We searched for the biaxial strain in the (001) plane at which the density of Si4GeSnC4 (Imm2) equals 4.666 g/cm³ to within 0.020 g/cm³. All runs used PBEsol as implemented in VASP. Calculations are available only at -3, -1.5, 0, +1.5 and +3 %.

The first run, at 0 %, gave 4.482 g/cm³. So far the result is too low. It is known that stretching a crystal usually lowers its density. The search therefore moves to -1.5 %. There the value is 4.566 g/cm³. A linear estimate from the last two runs places the target near -3.3 %. We used the nearest available setting, -3 %, and obtained 4.657 g/cm³. This lies within the tolerance of the target value. No further runs are needed.